# Search over pressure for the volume per atom of Sb4Te3Se3 (C2/m)

Sb4Te3Se3 (C2/m): vary pressure until the volume per atom is 27.204 Å³ (tolerance 0.100 Å³). Calculated with LDA using CP2K 2026.2. Runs are available only at 0, 1.5, 3 and 6 GPa.

First run at 0 GPa gives 29.002 Å³.

Value so far is too high. Since pressure lowers the volume per atom, the next setting is 1.5 GPa, which gives 28.030 Å³.

Estimate by straight line: 2.8 GPa. Next run at 3 GPa: 27.271 Å³.

This is within the tolerance around the target of 27.204 Å³, so the search ends here after three runs.